Determination of the biaxial strain in the (0001) plane that yields a prescribed density in GaInSbP (P3m1)

Calculations with PBEsol in Quantum ESPRESSO are used to find the biaxial strain in the (0001) plane for which GaInSbP (P3m1) attains a density of 5.21 g/cm³, to within 0.01 g/cm³. The settings considered here are restricted to -0.5, 0, +0.5 and +1 %.

The first run, at −0.5 %, yields 5.25 g/cm³. It is known that stretching a crystal usually lowers its density. With the current value too high, the calculation was therefore repeated at +0.5 %, which yielded 5.17 g/cm³.

A linear estimate from the last two runs places the target near 0.00 %. The closest setting available is 0 %, and it yields 5.21 g/cm³. The result is therefore sufficiently close to the target of 5.21 g/cm³, and no further runs were needed.